The task is to find the thickness of a film with (100) faces that brings the ionisation energy of MgGa2SiN4 (I-42m) to 6.505 eV, within 0.020 eV, with HSE06 calculations in the unnamed plane-wave code. The geometries come from an earlier relaxation with r2SCAN. Calculations are available only at 4.5, 6.8, 9.1 and 11.4 Å.

The first run, at 4.5 Å, gives 6.159 eV.

The first run, at the extreme end of the available settings, gives a value below the target, so only the settings on one side remain. The next is 6.8 Å, which gives 6.511 eV. The result meets the target of 6.505 eV within the tolerance, so the search stops here.